How the biaxial strain in the (010) plane sets the mean nearest-neighbour distance of Cd2TeS (Cm)

Using LAMMPS with Stillinger-Weber, we search for the biaxial strain in the (010) plane at which the mean nearest-neighbour distance of Cd2TeS (Cm) equals 2.6317 Å to within 0.0020 Å. For this question, results are available only for 0, +1, +2 and +3 %.

We begin at 0 %, which gives 2.5961 Å. The result is too low. Physics helps with the next choice here: stretching a crystal usually moves its atoms apart. Following this, we move to +2 %, which gives 2.6202 Å. A linear estimate from the last two runs points to about +3.0 %. The nearest setting we can use is +3 %, and it gives 2.6316 Å. Since this falls within the tolerance, the search ends after three runs.